Screening crystals that contain mercury for a given maximum zone-centre phonon frequency without LO shift

We search 15 crystals that contain mercury for a maximum zone-centre phonon frequency without LO shift of 1159 cm⁻¹, within 40 cm⁻¹. Each candidate is calculated in turn with MACE-MPA-0 in MACE.

The volume per atom of each candidate is known from earlier calculations. The values are listed below.

```
candidate,structure,volume per atom (Å³)
LiHgO,P4/mmm,13.703
CdHgC2O6,R-3,12.458
HgGeSb2,R3m,33.366
Zn2Cd2HgS5,R3m,23.947
Li6HgO4,P4_2/nmc,10.460
MgHg3O4,Amm2,17.420
HgPb4Te5,C2/m,34.236
Sr2HgB2O6,R-3m,13.672
MgZn2HgO4,P3m1,13.660
K2HgSnBr6,P4/mmm,37.514
Cd3Hg2Te5,R3m,36.898
Hg2PbS3,P-3m1,23.267
Zn5HgTe6,P3m1,30.986
GdCdHg,P6_3/mmc,25.043
Ni2HgGe,Heusler,14.517
```

For crystals that contain mercury, a larger volume per atom mostly goes with a lower maximum zone-centre phonon frequency without LO shift. The search uses this trend to pick candidates.

First comes LiHgO. Its result is 400 cm⁻¹. Too low. The next candidate should have a smaller volume per atom. CdHgC2O6, at 12.458 Å³, gives 1330 cm⁻¹. Since the result is too high, Sr2HgB2O6 comes next. Its volume per atom of 13.672 Å³ is larger. The calculation gives 1150 cm⁻¹. This is the crystal that was looked for. The search took three runs.